Which of 15 zinc vacancies has a defect formation energy of 3.47 eV, within 0.20 eV? The defect formation energy is calculated with PBEsol in VASP, one candidate at a time. The candidates and their outward shifts of the neighbours, as obtained in earlier calculations:

```
candidate   crystal structure                                                                 defect  mean outward shift of neighbours (Å)
MgZnGe2O6                  R3                                           Zn vacancy, cell of 39 atoms                                 0.080
Mg3ZnSe4                 R-3m                                           Zn vacancy, cell of 31 atoms                                 0.048
V2ZnO6                     C2                                           Zn vacancy, cell of 35 atoms                                 0.162
ZnAl2S4                spinel                                           Zn vacancy, cell of 27 atoms                                 0.003
Mg3Zn4SeS6                 Cm                             Zn vacancy (site 1 of 4), cell of 27 atoms                                -0.027
Zn5CdS6                  P3m1                             Zn vacancy (site 3 of 5), cell of 35 atoms                                -0.092
HfZn2             cubic Laves                                           Zn vacancy, cell of 23 atoms                                -0.072
HfZn2GeO6                  R3                             Zn vacancy (site 2 of 2), cell of 39 atoms                                 0.158
Zn5Te3Se2                 R3m                             Zn vacancy (site 1 of 5), cell of 29 atoms                                -0.081
Zn3Cd3SeS5               P3m1                    Zn vacancy (next to 3 S and 1 Se), cell of 35 atoms                                 0.007
Zn2CdO3                P6_3mc                             Zn vacancy (site 2 of 2), cell of 35 atoms                                 0.339
Zn2SeS                  P-4m2  Zn vacancy, −0.8% biaxial strain in the (001) plane, cell of 31 atoms                                -0.139
MgZn2CdS4                P3m1                             Zn vacancy (site 1 of 2), cell of 31 atoms                                 0.023
ZnCdSn2O6                  R3                                           Zn vacancy, cell of 39 atoms                                 0.116
Zn3BeS4                   R3m                             Zn vacancy (site 2 of 3), cell of 31 atoms                                -0.108
```

Earlier results for zinc vacancies show that those with a larger outward shift of the neighbours mostly have a higher defect formation energy. This guides the choice of candidates.

First run: the Zn vacancy in MgZn2CdS4, giving 4.17 eV. Too high, so next comes a crystal with a smaller outward shift of the neighbours: the Zn vacancy in Mg3Zn4SeS6, at -0.027 Å. It gives 4.37 eV. The Zn vacancy in Mg3Zn4SeS6 breaks the rule of thumb: its result lies further from the target, so more than the outward shift of the neighbours plays a part. Since that is too high, the Zn vacancy in Zn3BeS4, with a smaller outward shift of the neighbours of -0.108 Å, is next. Result: 3.85 eV. The result is above the target. We move to a smaller outward shift of the neighbours and take the Zn vacancy in Zn2SeS (-0.139 Å), which gives 3.42 eV. The crystal fits the target 3.47 eV. The search is finished.